Here the aim is to find, among 10 crystals of space group Pmmm, one with a Fermi velocity of 4.7 ×10⁵ m/s, within 0.2 ×10⁵ m/s. The calculations use PBEsol in the unnamed code and cover one candidate at a time. The table below lists the mean nearest-neighbour distance of each candidate. These values come from earlier calculations.

| candidate | mean nearest-neighbour distance (Å) |
|---|---|
| NiCuPdSn | 2.65 |
| CoCuAgSn | 2.63 |
| PtRu3 | 2.62 |
| TiPtSi2 | 2.58 |
| ZnAgPt2 | 2.71 |
| NbW2Mo | 2.74 |
| FeCo2Pt | 2.47 |
| TiTaAl2 | 2.80 |
| FeCo2Ni | 2.46 |
| FeCo2Pd | 2.45 |

For crystals of space group Pmmm, a larger mean nearest-neighbour distance mostly goes with a higher Fermi velocity. The search uses this as a guide. First, ZnAgPt2 is calculated. The result is 8.0 ×10⁵ m/s. Since this is too high, FeCo2Pt is chosen next. Its mean nearest-neighbour distance, 2.47 Å, is smaller. It gives 3.0 ×10⁵ m/s. A linear estimate from the last two results places the target near a mean nearest-neighbour distance of 2.55 Å. The closest remaining candidate is TiPtSi2 (2.58 Å). It gives 4.6 ×10⁵ m/s. This is the crystal that was looked for. The search ends here.